Selecting from films with (110) faces by ionisation energy

This search goes through 13 films with (110) faces to find one with an ionisation energy of 5.24 eV within 0.10 eV. The calculations use PBEsol in the unnamed code, one crystal at a time. Earlier calculations provide the band gap for every candidate, as summarised below.

| candidate | crystal structure | film | band gap (eV) |
|---|---|---|---|
| Ca3CdO4(110) | P4/mmm | 9.5 Å | 1.9 |
| Lu2Si2O7(110) | C2/m | 15.8 Å | 4.1 |
| TiO2(110) | I4_1/amd | 6.7 Å | 2.2 |
| YScInN3(110) | I4mm | 7.0 Å | 0.9 |
| ZnCN2(110) | I-42d | 9.3 Å | 3.2 |
| ZnO(110) | P4_2/mnm | 5.9 Å | 1.6 |
| YSc2N3(110) | I4/mmm | 4.6 Å | 0.3 |
| Mg3ZnO4(110) | P4/mmm | 4.2 Å | 2.3 |
| CdTe(110) | zinc blende | 16.1 Å | 1.1 |
| SnSiO4(110) | C222_1 | 15.3 Å | 2.6 |
| Na2PS3(110) | C2/m | 16.7 Å | 2.8 |
| Cd2SeS(110) | P4/mmm | 5.5 Å | 0.7 |
| CaS(110) | rock salt | 10.0 Å | 1.9 |

In earlier results for films with (110) faces, crystals with a larger band gap were mostly found to have a higher ionisation energy. This is taken into account when selecting the next candidate.

1. Starting with ZnCN2(110), we obtain an ionisation energy of 6.18 eV.
2. To bring the value down, we go to a smaller band gap. The candidate SnSiO4(110), at 2.6 eV, gives 8.31 eV.
3. The result for SnSiO4(110) moved away from the target, against the rule of thumb. The band gap is evidently not all that counts, and the search continues. To bring the value down, we go to a smaller band gap. The candidate YSc2N3(110), at 0.3 eV, gives 2.96 eV.
4. A straight line through the last two results places the target at a band gap of about 1.3 eV. The closest remaining candidate is CdTe(110) (1.1 eV), which gives 5.24 eV.

The search is complete after four runs, with this crystal as the result.